We search for the biaxial strain in the (111) plane that brings the density of Cr2CuO4 (spinel) to 5.157 g/cm³ within 0.006 g/cm³, using PBE in VASP. Runs are available at -0.75, 0, +0.75 and +1.5 % and at no other setting.

The first run, at 0 %, gives 5.243 g/cm³. With the value too high, the study turns to the side that the physics favours, because stretching a crystal usually lowers its density. It runs +1.5 % and obtains 5.161 g/cm³. The result lies within the tolerance, which ends the search after two runs.